At which biaxial strain in the (0001) plane does TaNbAg2O6 (R3) reach a band gap of 3.380 eV, to within 0.020 eV? This is settled by HSE06@PBE calculations run in GPAW 26.7.0. For the structures, a prior PBEsol relaxation was used. We can run at -2, -1, 0, +1 and +2 %, with nothing in between.

At 0 %, the first calculation returns 3.655 eV. The value lies above the target. Since one run cannot tell which direction helps, a second is made at +1 %, with 3.747 eV.

A straight line through the last two runs reaches the target near -3.0 %. The nearest available setting is -2 %, which gives 3.383 eV. That is within tolerance, so the search stops here.